The question addressed here is at which pressure the volume per atom of SiGe2Sn (Pmm2) comes to 24.804 Å³ within 0.070 Å³. Calculations with PBE in GPAW 26.7.0 provide the answer. Runs can be carried out at 0, 1, 2, 3 and 4 GPa, and at no other setting.

The search begins at 0 GPa, where the result is 25.878 Å³. Physical reasoning fixes the next step. The present value is too high, and pressure lowers the volume per atom, so the search continues with 2 GPa, giving 25.029 Å³.

A straight line through the last two runs reaches the target at about 2.5 GPa. The nearest available setting is 3 GPa, which gives 24.666 Å³. The search concludes without success. The target of 24.804 Å³ lies between the values for the adjacent settings 2 GPa and 3 GPa, and both miss it by more than the tolerance. The closer value, 24.666 Å³, belongs to 3 GPa. A linear estimate puts the required setting at about 2.6 GPa.